Target: a mean nearest-neighbour distance of 1.9057 Å for ZnAl2O4 (spinel), within 0.0020 Å. To get there, the pressure is changed and each run is calculated in Quantum ESPRESSO with PBEsol. The available settings are 0, 3, 6 and 12 GPa, and no others can be run.

At 0 GPa the result is 1.9227 Å.

Pressure usually brings the atoms closer together. With the value too high, that points to 6 GPa as the next setting. Result: 1.9060 Å. Target reached, and the search ends after two runs.